This search determines which of 10 crystals that contain tungsten reaches a band gap of 1.430 eV within 0.020 eV. The band gap is obtained with GLLB-SC in GPAW 26.7.0, for one candidate per run. The crystal structures were relaxed beforehand with rev-vdW-DF2.

The following table gives the mean atomic mass of every candidate, which is available in advance.

| candidate | structure | mean atomic mass (u) |
|---|---|---|
| WMoO6 | Pm | 46.97 |
| WMoSe2S2 | P3m1 | 83.64 |
| WMoTeSe3 | P3m1 | 107.38 |
| WMo3Te5Se3 | P3m1 | 112.22 |
| WMo3Te8 | Pmm2 | 124.37 |
| W2SeS3 | P3m1 | 90.47 |
| WMo3S8 | Pmm2 | 60.68 |
| W3MoS8 | Pmm2 | 75.33 |
| WMoTe4 | Pmmn | 131.70 |
| WS2 | R3m | 82.65 |

In earlier results for crystals that contain tungsten, crystals with a higher mean atomic mass mostly had a smaller band gap, and this is used to direct the search. The first candidate is WMo3Te8. Its band gap is 1.156 eV. Below target. Selecting a lower mean atomic mass: WMoTeSe3, mean atomic mass 107.38 u, result 1.041 eV. The outcome for WMoTeSe3 does not follow the rule of thumb, so mean atomic mass cannot be the only relevant quantity. The search continues with the remaining candidates. Since the value falls short of the target, the search moves to a lower mean atomic mass. W2SeS3, at 90.47 u, gives 1.429 eV. This crystal is the one sought, and the search ends.